Among 11 crystals that contain boron, the search looks for a formation energy of -0.52 eV/atom, within 0.05 eV/atom. Each candidate is calculated in turn with PBE+D3(BJ) in GPAW.

The mean nearest-neighbour distance of each candidate, known from earlier calculations:

| candidate | mean nearest-neighbour distance (Å) |
|---|---|
| BAsO4 (I-4) | 1.5186 |
| ScB7P8 (P-6m2) | 1.9046 |
| Al3B3Sb2PN3 (P-62m) | 1.8912 |
| B5SbP6 (Amm2) | 1.9050 |
| B7SbP8 (P-6m2) | 1.8967 |
| B2SbAs3 (P-3m1) | 2.1027 |
| BPTe4 (I222) | 2.3125 |
| AlB3PN3 (P3m1) | 1.6756 |
| AlB3AsN3 (P3m1) | 1.7036 |
| B2SbP (P3m1) | 2.0288 |
| AlB2As3 (P-6m2) | 2.0957 |

Earlier results show a pattern for crystals that contain boron. Those with a larger mean nearest-neighbour distance mostly also have a higher formation energy, which guides the next pick.

1. Calculated first, B2SbP has a formation energy of 0.11 eV/atom.
2. Above the target. A smaller mean nearest-neighbour distance is tried with AlB3AsN3 (1.7036 Å), which gives -0.74 eV/atom.
3. Too low, so next is Al3B3Sb2PN3, with its larger mean nearest-neighbour distance (1.8912 Å). It comes out at 0.03 eV/atom.

Outcome: no match. The results and the search rule set a window for mean nearest-neighbour distance from 1.7036 Å to 1.8912 Å. No untried candidate lies in the window. The closest result was -0.74 eV/atom, for AlB3AsN3.